The goal is a density of 6.5 g/cm³, with a tolerance of 0.2 g/cm³, among 16 crystals that contain silicon. We work through them one by one with MACE-MPA-0 calculations in MACE.

We start with the mean atomic mass, which is known for all of them.

\begin{tabular}{lrr}
\hline
candidate & structure & mean atomic mass (u) \\
\hline
TaNiSi2 & Pmn2\_1 & 74.0 \\
Si2Ge & P6\_3/mmc & 42.9 \\
ZrSi2O6 & C2/c & 27.0 \\
NiIrRuSi6 & P3m1 & 57.8 \\
Pd3RuSi3Ge & R3 & 72.2 \\
Si3Ge5Sn2 & C2 & 68.5 \\
SiSn & C222 & 73.4 \\
MoSiC2 & R3m & 37.0 \\
BaZrAl4SiGe3 & Pm & 58.2 \\
Mg2HfSiO6 & R3 & 35.1 \\
Mg2SiSnP4 & I-4 & 39.9 \\
SrLaSi4 & P2/c & 56.5 \\
TaWSi2Ge2 & C2/m & 94.4 \\
Co5Pt3Si8 & Cm & 69.0 \\
Ta3MoSi4Ge4 & I4mm & 86.8 \\
ZrRuSi & half-Heusler & 73.5 \\
\hline
\end{tabular}

So for crystals that contain silicon, the earlier results suggest a rule: when the mean atomic mass is higher, the density is mostly higher too. We use that to pick candidates.

We start with TaNiSi2, and its density comes out at 9.4 g/cm³. The value is above the target, so we move to SrLaSi4, with its lower mean atomic mass of 56.5 u. It gives 4.3 g/cm³. A linear estimate from the last two results points to a mean atomic mass of roughly 64.0 u. So we take Si3Ge5Sn2, whose mean atomic mass is 68.5 u, and get 4.7 g/cm³. We're under the target, so the next candidate should have a higher mean atomic mass. SiSn has 73.4 u, and it comes out at 5.6 g/cm³. If we draw a straight line through the last two points, the target sits at a mean atomic mass near 78.3 u. The closest remaining candidate is ZrRuSi, at 73.5 u, which gives 6.6 g/cm³. This result falls within the tolerance, which makes this crystal the one being looked for.